Calculations with LDA in CP2K 2026.2 are used to find, among 16 crystals of three elements, a crystal whose minimum direct gap equals 2.96 eV to within 0.10 eV. Only one candidate is calculated at a time. All calculations were performed on structures previously relaxed with PBEsol.

For all candidates, the mean atomic mass is available beforehand. The values are listed below.

| candidate | structure | mean atomic mass (u) |
|---|---|---|
| BiVO4 | I4_1/a | 53.99 |
| AlInO3 | R32 | 37.96 |
| ScBO3 | R-3c | 20.75 |
| AlIn2P3 | Cm | 58.26 |
| LaAlO3 | R-3c | 42.78 |
| ZrSO | P2_13 | 46.43 |
| ZrGeO4 | I4_1/a | 37.98 |
| InAlSb2 | P3m1 | 96.33 |
| GaInO3 | R32 | 46.51 |
| Al2CS | R3m | 24.51 |
| AlInO3 | R-3c | 37.96 |
| NaAgCl2 | P4/mmm | 50.44 |
| AlGa3O6 | R32 | 33.21 |
| CaZrS3 | Pnma | 45.50 |
| GaAlN2 | Pmc2_1 | 31.18 |
| Y3ScO6 | P-3m1 | 40.77 |

For crystals of three elements, a higher mean atomic mass has been found in earlier results to go mostly with a smaller minimum direct gap, and the selection was guided accordingly.

The search is started with CaZrS3, which gives 0.35 eV. With the result below the target, ScBO3 is selected next for its lower mean atomic mass of 20.75 u. This yields 4.15 eV. From a linear estimate, a mean atomic mass of about 28.50 u is expected to give the target. The calculation is therefore performed for GaAlN2 (31.18 u), the closest remaining candidate, giving 3.05 eV. As this value lies within the tolerance of the target, the search among the crystals was concluded with this candidate.